Looking through crystals of space group Pm that contain sulfur for a target density

The question was which of 11 crystals of space group Pm that contain sulfur comes to a density of 5.169 g/cm³, within 0.090 g/cm³. I calculated the density one candidate at a time with PBE+D3(BJ) in VASP 6.6.1.

Below is a table of the candidates with their mean atomic mass, known in advance.

```
candidate      mean atomic mass (u)
Ga4In4Se7S                       83
Mo4Te5S3                         93
Ti2WMoTe3Se4S                    92
NbSn3Se4S4                       74
Ga4Te2SeS                        81
Mo4Te2Se3S3                      81
In4Se3S                          91
Mo4Te2Se5S                       89
Re2W2Te3SeS4                    111
Al4Te2SeS                        59
In4Te2SeS                       103
```

Since earlier results for crystals of space group Pm that contain sulfur show that a higher mean atomic mass mostly comes with a higher density, I let this guide the choice.

For Mo4Te5S3, the first one I calculated, the result was 7.148 g/cm³. That is too high, so next I took a crystal with a lower mean atomic mass: NbSn3Se4S4, whose mean atomic mass is 74 u. It gave 5.132 g/cm³. That matches 5.169 g/cm³, so this crystal is the one the search was after.